At which thickness of a film with (10-10) faces does the band gap of AlSb (wurtzite) come to 1.10 eV, within 0.02 eV? This is found out here by a series of calculations with PBE, carried out in GPAW 26.7.0. The choice of settings is limited, since a run can be set up only at 3.8, 7.6, 11.4 and 15.2 Å.

A value of 0.99 eV is found in the first run, which is made at 15.2 Å.

A value that is too low was found at the first setting, which lies at the edge of the available range. All remaining candidates are on one side of it. 7.6 Å is therefore chosen, and the result is 1.10 eV. The result is close enough to the target, 1.10 eV, and no further runs are needed. In total, two runs were made.